Target: a uniaxial stress of -0.7 GPa for NaYbS2 (R-3m), within 0.1 GPa. Setting: strain along [0001] under uniaxial stress. Method: PBEsol in VASP 6.6.1. Runs can be done only at -2, -1, +1 and +2 %, and at no other settings.

First up is +2 %, giving 1.3 GPa.

-1 % comes next, because the value is too high and more stretching needs more tensile stress. This run gives -0.7 GPa. Close enough to -0.7 GPa, so no further runs are needed.